## Ga2O3 (R-3c): setting the band gap by means of the share of Ga replaced by Al

A search was made for the share of Ga replaced by Al at which the band gap of Ga2O3 (R-3c) equals 3.25 eV to within 0.20 eV, using LDA as implemented in CP2K. All calculations start from geometries that had been relaxed with r2SCAN. Calculations are available only at 0, 25, 50, 75 and 100 %, so the search is confined to these settings.

The value obtained at 100 %, the starting point, is 6.13 eV. With the first run placed at one end of the range of settings and its result too high, the remaining candidates all lay on one side, and the following run, at 50 %, gave 3.85 eV. Continuing in the same direction, the calculation at 25 % gives 3.24 eV. That result falls within the tolerance, which brought the search to an end. Exactly 3.25 eV would correspond, by interpolation between the runs, to roughly 25.4 %.